A target minimum direct gap among crystals of four elements

Candidates: 14 crystals of four elements. Target minimum direct gap: 1.23 eV, within 0.20 eV. Method: SCAN+rVV10 in VASP, one candidate at a time.

The table lists the formation energy for each candidate. The values come from earlier calculations.

| candidate | structure | formation energy (eV/atom) |
|---|---|---|
| Ba2LaSbO6 | Fm-3m | −2.99 |
| Cd2HgSeS2 | Imm2 | −0.56 |
| Ba2LuSbO6 | Fm-3m | −3.07 |
| MgCd2SeS2 | Imm2 | −1.02 |
| CdSnPb2Se4 | R3m | −0.51 |
| InB4Sb4P | I-4 | 0.32 |
| ScInSeS | R3m | −1.43 |
| Al3CuAs2Se2 | P-4m2 | −0.64 |
| LaTaSn2O6 | Fm-3m | −2.25 |
| Al2GaInN4 | P3m1 | −0.98 |
| YInSeS | R3m | −1.56 |
| TaPb2BiO6 | Pmm2 | −1.82 |
| Al2GaInP4 | P3m1 | −0.53 |
| Ga4SbAs2P | P-42m | −0.28 |

Earlier results cover crystals of four elements. In these, the minimum direct gap is mostly smaller where the formation energy is higher. The search uses this as a guide.

The search starts with Al2GaInN4. The result is 1.44 eV. The result is too high. Next is Al3CuAs2Se2, with a higher formation energy (−0.64 eV/atom). It gives 1.33 eV. This is the crystal sought. The search ends.